At which pressure does the volume per atom of KH (rock salt) reach 18.9 Å³, within 0.2 Å³? I answer this question with PET-OMAD-S calculations in UPET 0.3.1. I can only run the calculation at the following settings: 0, 1.5, 3 and 6 GPa.

The first run, at 0 GPa, gives 22.0 Å³.

My result is too high at this point. Since pressure lowers the volume per atom, the next setting should be 3 GPa. It gives 18.9 Å³. This result lies within the tolerance of the target value, so no further run is needed.